Among 14 crystals that contain zinc, we look for one whose effective electron mass comes to 0.080 mₑ, allowing 0.006 mₑ. The effective electron mass is obtained with LDA in Quantum ESPRESSO 7.5, candidate by candidate. Relaxation of the crystal structures had been carried out with PBEsol before the present calculations. Earlier calculations give the band gap of each candidate, as listed in the following table.

```
candidate           band gap (eV)
ZnCd3Se4 (P-43m)             0.44
ZnCdSe2 (P3m1)               0.48
Zn2BeCd3S6 (P3m1)            1.25
MgZnTl2H6 (Fm-3m)            0.62
MgZn2Cd3S6 (P3m1)            1.22
ZnS (wurtzite)               2.02
ZnS (P6_3mc)                 1.99
MgZn2Cd3Te6 (P31m)           0.91
Zn4Te3Se (Pm)                0.69
Zn4SeS3 (Pm)                 1.64
ZnCd3S4 (P-43m)              1.04
ZnAlPS (R3m)                 1.86
Zn2AlInP2S2 (R3m)            0.81
CaZn2Cd3S6 (P3m1)            1.23
```

Previous results for crystals that contain zinc indicate that a larger band gap mostly comes with a larger effective electron mass. Candidates are chosen with this in mind.

A first calculation, for MgZn2Cd3S6, yields an effective electron mass of 0.147 mₑ.

The result lies above the target. The next candidate therefore has a smaller band gap, namely ZnCdSe2 at 0.48 eV, and gives 0.056 mₑ.

Drawing a straight line through the last two points, one expects the target at a band gap of roughly 0.68 eV. The nearest remaining crystal is Zn4Te3Se, with 0.69 eV, which yields 0.084 mₑ.

With this result inside the tolerance, the search among the crystals stops here.